For PbO (P4/nmm), the question is which biaxial strain in the plane normal to [001] gives a pressure of 2.4 GPa, within 0.1 GPa. Calculations with PBE+D3(BJ), run in the unnamed plane-wave code, are used to answer it. Calculations are available only at the following settings: -3, -2.4, -1.8 and -0.6 %.

At -2.4 %, the starting point, the result is 1.9 GPa. Because stretching a crystal lowers the pressure in it, a result that is too low tells us which side to search on. The next run uses -3 % and gives 2.4 GPa. The value is within the tolerance, which completes the search after two runs.